Our question is simple to state: what biaxial strain in the (110) plane brings the minimum direct gap of GaAs (zinc blende) to 0.82 eV, to within 0.04 eV? Calculations with r2SCAN in VASP 6.6.1 will tell us. Runs are available at -1, 0, +1 and +2 % and at no other settings.

The first run, at 0 %, gives 0.94 eV. We are above the target, so we need a second point to see the trend. At +1 % we get 0.74 eV. No setting reaches the target within the tolerance. The target of 0.82 eV lies between the results for the neighbouring settings 0 % and +1 %, but neither result is close enough. The closest is +1 %, with 0.74 eV. A straight line between the two results reaches the target at about +0.6 %.